## Minimum optical phonon frequency of ZnCdO2 (R3m) as a function of pressure

Calculations with PBEsol in VASP are used to find the pressure that gives ZnCdO2 (R3m) a minimum optical phonon frequency of 43.4 cm⁻¹, with a tolerance of 1.0 cm⁻¹. Runs are available at 0, 2, 4, 6 and 8 GPa and at no intermediate or further settings.

The run at 0 GPa is the first and gives 60.9 cm⁻¹. The first run used a setting at one end of the available range, and the result was too high. Only settings on one side are therefore left, and 4 GPa was run next. It gave 50.7 cm⁻¹. A linear estimate based on the last two runs gives 6.9 GPa. This is rounded to the nearest available setting, 6 GPa, which gives 46.1 cm⁻¹. A linear estimate from the last two results gives about 7.2 GPa. The closest setting that can be used is 8 GPa, and it gives 41.2 cm⁻¹. No available setting meets the target. The neighbouring settings 6 GPa and 8 GPa give results on either side of 43.4 cm⁻¹, both outside the tolerance. 8 GPa comes closest with 41.2 cm⁻¹, and linear interpolation places the target at about 7.1 GPa.